Using WC in FLEUR, we look for the number of layers that brings the band gap of MoSe2 (P6_3/mmc) to 1.07 eV, with a tolerance of 0.04 eV. The atomic positions and cell shapes were relaxed in advance, using PBE+D3(BJ). The available settings are limited to 1, 2, 3 and 4 layers.

The first calculation is done at 1 layer. It comes out at 1.57 eV. The first run already used a setting at one end of the range, and its result came out too high. That leaves only the settings on one side, so the next run uses 2 layers, which gives 1.07 eV. This is close enough to the target, and no further runs are needed.